The question is which of 12 crystals that contain gallium has a minimum direct gap of 1.9 eV, within 0.1 eV. I calculated the minimum direct gap one candidate at a time with rev-vdW-DF2 in VASP. I collected the mean nearest-neighbour distance of the candidates from earlier calculations in this table:

| candidate | structure | mean nearest-neighbour distance (Å) |
|---|---|---|
| Ga2InSe3 | Cm | 2.5253 |
| GaH2N | P3m1 | 1.3038 |
| GaIn3S4 | Cm | 2.4679 |
| GaB2PN2 | Cm | 1.5498 |
| GaInS2 | R3m | 2.4508 |
| Ga3In3Se4S2 | Cm | 2.4986 |
| GaAlN2 | Pmma | 1.8144 |
| GaBAsP | R3m | 2.1016 |
| AlGa2B3N6 | R3 | 1.5635 |
| AlGaB2N4 | P-6m2 | 1.6808 |
| SrGaSiH | P3m1 | 2.1127 |
| Ga2SeS | P-6m2 | 2.4149 |

In earlier results for crystals that contain gallium, the ones with a larger mean nearest-neighbour distance mostly had a smaller minimum direct gap, which is what I used here. The first candidate is SrGaSiH, and its minimum direct gap comes out as 1.1 eV. That is too low. The next candidate has a smaller mean nearest-neighbour distance. It is AlGaB2N4, at 1.6808 Å, and it gives 1.9 eV. This crystal is the one I was searching for.